We determine at what thickness of a film with (110) faces the band gap of ZnSe (zinc blende) comes to 1.83 eV within a tolerance of 0.04 eV. The calculations are carried out with PBE+D3 in SIESTA 5.4.2. Only the settings 4, 8, 11.9 and 15.9 Å are admissible in the runs, which means that the search proceeds over these values alone.

The first run, at 8 Å, gives 2.07 eV. This value is too high, and since a single run does not show which way to go, a second run is made at 15.9 Å. It gives 1.75 eV. With the target between the outcomes at 8 Å and 15.9 Å, the search moves to 11.9 Å, a setting between the two, where the result is 1.86 eV. This lies within the tolerance around the target of 1.83 eV, so the search ends here after three runs.